Setting the mean nearest-neighbour distance of Ir (fcc) by variation of share of Ir replaced by Rh

Calculations (PBE, VASP) are used to find at which share of Ir replaced by Rh the mean nearest-neighbour distance of Ir (fcc) equals 2.737 Å, to within 0.001 Å. Only the settings 0, 25, 50 and 75 % are available for calculation.

Run 1, at 50 %: 2.719 Å. Too low, but one run does not show which way to go. At 0 %, 2.738 Å is obtained. The value is within the tolerance, and the search was stopped here, after two runs.